The aim of this search is to find the pressure at which the volume per atom of Ga2B2AsN3 (Pmm2) reaches 12.4 Å³, within 0.1 Å³. Each setting is checked by a calculation with rev-vdW-DF2 in VASP. Calculations are limited to a fixed set of settings, namely 0, 2, 4, 6 and 8 GPa.

At 0 GPa, the starting point, the result is 14.1 Å³. It is known that pressure lowers the volume per atom. With the value so far too high, the workflow continues on the side this indicates and calculates 2 GPa, which yields 13.3 Å³.

A straight line through the last two runs reaches the target at about 4.3 GPa. The nearest available setting is 4 GPa, which gives 12.8 Å³. From the last two points, a linear estimate places the target at roughly 5.6 GPa. The run at 6 GPa, the closest setting on offer, returns 12.4 Å³. The result is within the tolerance, so the workflow accepts it and stops the search.